What pressure puts the band gap of Li2TaNbO6 (P4/m) at 3.944 eV? Within 0.004 eV is good enough. We try settings one by one with HSE06@PBE in GPAW. One thing to know: the crystal structures came from an earlier relaxation with PBEsol. Runs are possible at 0, 2, 4, 6 and 8 GPa. That's the full list.

We start at 0 GPa. That gives 3.918 eV. Too low at the extreme setting. So we can drop that end and look only the other way. 4 GPa is next. The result is 3.963 eV. Draw a straight line through the last two runs. It hits the target at about 2.3 GPa. The nearest setting we can use is 2 GPa. There we get 3.942 eV. Close enough to 3.944 eV. We can stop.